GeSnO4 (I-4m2): the strain along [001] under uniaxial stress that gives a chosen band gap

At which strain along [001] under uniaxial stress does the band gap of GeSnO4 (I-4m2) come to 2.03 eV? The tolerance is 0.01 eV. Runs are done with r2SCAN in VASP. Calculations can be done for -1.2, 0, +1.2 and +2.4 % and for no other settings.

Starting point: 0 %. Result: 2.00 eV. Below target. With one point the trend is unknown, so +1.2 % is tried next. Result: 1.93 eV. The last step went the wrong way. The next run is at -1.2 %, on the other side. It gives 2.07 eV. -1.2 % and 0 % are adjacent settings. Their results bracket the target of 2.03 eV. Neither lies within the tolerance. The nearer one is 0 %, giving 2.00 eV. The target would be reached at about -0.5 % on a straight line between them.

The table below gives every run described above, in order.

```json
[
  {"strain (%)": 0, "band gap (eV)": 2.00},
  {"strain (%)": 1.2, "band gap (eV)": 1.93},
  {"strain (%)": -1.2, "band gap (eV)": 2.07}
]
```